**Finding the biaxial strain in its plane at which BiSbSe3 (single layer) reaches a target film height**

We seek the biaxial strain in its plane at which the film height of BiSbSe3 (single layer) reaches 6.60 Å within 0.02 Å, using calculations with r2SCAN in GPAW 26.7.0. Runs exist for 0, +1.2, +2.4 and +4.8 % and for no other setting.

At 0 %, the first run yields 6.93 Å. With the first run at an end of the range and its value too high, the remaining candidates all lie on one side. +1.2 % comes next and yields 6.85 Å.

From a straight line through the last two results, the target lies at about +4.9 %. We run at +4.8 %, the nearest setting available, and obtain 6.59 Å. This lies within tolerance, so the search stops after three runs.

The table below gives every run in chronological order.

| strain (%) | height (Å) |
|---|---|
| 0 | 6.93 |
| 1.2 | 6.85 |
| 4.8 | 6.59 |